For GaAs (zinc blende), we seek the share of Ga replaced by Al at which the lattice parameter a comes to 5.7712 Å within 0.0010 Å, using PBE calculations in SIESTA. Calculations are available only at 0, 25, 50, 75 and 100 %, so the answer must be chosen from these settings.

At 0 %, the starting point, the result is 5.7779 Å.

The value from the first run, made at a limiting setting, exceeds the target. The search therefore continues on the only side left, where 25 % gives 5.7717 Å. This agrees with the target of 5.7712 Å within the tolerance, so the search ends after two runs.